Finding the biaxial strain in the (001) plane at which ZnWO4 (P2/c) reaches a chosen volume per atom

Using VASP 6.6.1 with PBE, several runs were made to find the biaxial strain in the (001) plane at which ZnWO4 (P2/c) has a volume per atom of 11.535 Å³, allowing a difference of 0.010 Å³. Only a fixed set of settings is available for the runs, namely -0.5, 0, +0.5 and +1 %.

At 0 %, the first calculation gives 11.437 Å³. Because stretching a crystal usually gives it more volume, and the value at this point is too low, it makes sense to move to +1 %. This run gave 11.576 Å³. Following a straight line through the last two points, the target should be reached at about +0.71 %. At +0.5 %, the closest setting available, the result is 11.506 Å³. No setting gives a result within the tolerance. The settings +0.5 % and +1 % are next to each other, and the target of 11.535 Å³ falls between their results. Of the two, +0.5 % comes closest with 11.506 Å³, and a linear interpolation places the target at roughly +0.71 %.